### Search over strain along [0001] under uniaxial stress for a target volume per atom in HfMn6Sn6 (P6/mmm)

This entry records the search for the strain along [0001] under uniaxial stress at which the volume per atom of HfMn6Sn6 (P6/mmm) reaches 16.656 Å³, within 0.020 Å³. Each run is a PBEsol calculation performed in VASP 6.6.1. Calculations are available only at the following settings: -1.5, -0.75, 0, +0.75 and +1.5 %.

A first calculation at 0 % returns 16.586 Å³. So far the result is too low. It is known that stretching a crystal usually gives it more volume. The search therefore moves to +0.75 %, which yields 16.668 Å³. The result is within the tolerance, so no further run is needed. In total, two runs were made.